We sought the biaxial strain in the (0001) plane at which the density of Al2AsP (R3m) reaches 3.049 g/cm³, within 0.006 g/cm³, using GFN1-xTB calculations in tblite 0.8.0. Runs can be carried out only at -1, 0, +1 and +2 %, with no intermediate settings.

At 0 %, the initial run returns 3.094 g/cm³. So far the value is too high. It is known that stretching a crystal usually lowers its density, and the search therefore continues with +1 %, for which we obtain 3.051 g/cm³. With this result inside the tolerance, the search stops, having taken two runs in total.